This entry identifies which of 12 crystals of two elements has a Debye temperature of 368 K, within 30 K. It calculates the Debye temperature for one candidate at a time with PET-OMAD-S+D3(BJ) in UPET.

Earlier calculations provide the mean nearest-neighbour distance of every candidate. The table shows these values.

| candidate | mean nearest-neighbour distance (Å) |
|---|---|
| InAs (zinc blende) | 2.611 |
| AlP (zinc blende) | 2.349 |
| CdSe (wurtzite) | 2.606 |
| CdSe (zinc blende) | 2.606 |
| InSb (wurtzite) | 2.786 |
| SnC7 (P-43m) | 1.697 |
| SrS (rock salt) | 2.948 |
| InN (wurtzite) | 2.145 |
| CdS (zinc blende) | 2.499 |
| GaSb (zinc blende) | 2.614 |
| InP (zinc blende) | 2.522 |
| BN (zinc blende) | 1.555 |

Among crystals of two elements, a larger mean nearest-neighbour distance mostly goes with a lower Debye temperature, according to earlier results. The search uses this to choose candidates.

Starting with InSb, the search obtains 181 K. That is too low, so the next candidate has a smaller mean nearest-neighbour distance: InAs, with a mean nearest-neighbour distance of 2.611 Å. It gives 230 K. By a linear estimate, the target corresponds to a mean nearest-neighbour distance of about 2.118 Å. Of the candidates left, InN with 2.145 Å comes closest and returns 354 K. With this match, the search concludes after three runs.